The question is which of 10 crystals that contain magnesium has a formation energy of -1.4951 eV/atom, within 0.0300 eV/atom. The formation energy is calculated with PBE+D3(BJ) in GPAW, one candidate at a time. Below is the mean atomic mass of each candidate, which is already known.

<table>
<tr><th>candidate</th><th>structure</th><th>mean atomic mass (u)</th></tr>
<tr><td>MgTiO3</td><td>P4mm</td><td>24.03</td></tr>
<tr><td>MgZnCl4</td><td>C2/m</td><td>38.58</td></tr>
<tr><td>Mg4TeSe2S</td><td>I-42m</td><td>51.85</td></tr>
<tr><td>MgSn5O6</td><td>P4mm</td><td>59.49</td></tr>
<tr><td>MgSiN2</td><td>R3m</td><td>20.10</td></tr>
<tr><td>MgGeI2O2</td><td>Pmm2</td><td>63.79</td></tr>
<tr><td>Mg2BiBr</td><td>R3m</td><td>84.37</td></tr>
<tr><td>MgSn2O3</td><td>Cmc2_1</td><td>51.62</td></tr>
<tr><td>MgCdSeS</td><td>P3m1</td><td>61.94</td></tr>
<tr><td>MgCd2SeS2</td><td>P3m1</td><td>65.37</td></tr>
</table>

Earlier results for crystals that contain magnesium point to a rule that holds for most of them: a higher mean atomic mass goes with a higher formation energy. The candidates were picked on that basis.

1. I started with MgZnCl4. Its formation energy comes out as -1.6097 eV/atom.
2. The result is below the target, so I took MgSn2O3, with a higher mean atomic mass of 51.62 u. It gives -1.6469 eV/atom.
3. Contrary to expectation from mean atomic mass, the result for MgSn2O3 lies further from the target. The search continues with another candidate. Since the value is too low, the next choice is MgSn5O6, whose mean atomic mass is higher at 59.49 u. The result is -1.4892 eV/atom.

This is the crystal I was looking for, so the search ends here.